The aim of this series of runs is to find the biaxial strain in the (001) plane at which the mean nearest-neighbour distance of GaAl3N4 (Pm-3m) reaches 2.0228 Å, within 0.0020 Å. Each run is a PBEsol calculation in VASP. Because runs are possible only at 0, +0.75, +1.5 and +2.25 %, any setting outside this list lies beyond what the data set can address.

The first run, at 0 %, gives 2.0474 Å. The search began at one end of the settings, where the result turned out too high. Only one direction was left open after that, and the following run, at +0.75 %, gave 2.0352 Å. A linear estimate from the last two runs places the target near +1.51 %, so the next run is made at the nearest available setting, +1.5 %. It yields 2.0235 Å. With this the search was complete, since the result is within the tolerance.